**Finding the share of Li replaced by Pb that gives Li3Sb (Fm-3m) a chosen lattice parameter a**

For Li3Sb (Fm-3m), the lattice parameter a depends on share of Li replaced by Pb. Which value gives 6.9226 Å, within 0.0200 Å? PBE calculations in CP2K decide. For this search, the available settings are 0, 4.17, 8.33 and 16.67 %. Values in between cannot be calculated.

We start at 4.17 %. The result is 6.6680 Å. Too low, then. With one run, the direction is not yet clear. We try 8.33 % next and get 6.7635 Å.

Next comes a linear estimate. The last two runs point to about 15.3 %. At 16.67 %, the closest setting, the result is 6.9166 Å. That is close enough to 6.9226 Å. The search stops after three runs.